Task: find the pressure at which the density of Al2Fe3Mo3C2 (P-4m2) reaches 7.243 g/cm³ within 0.010 g/cm³, using MACE-MPA-0 calculations in MACE. The calculations can be run at 0, 2, 4 and 8 GPa and at no other setting.

A first run at 0 GPa yields 7.180 g/cm³. The value is too low. Since pressure raises the density, the next setting is 2 GPa, which gives 7.242 g/cm³. The target of 7.243 g/cm³ is met within the tolerance, and the search stops here.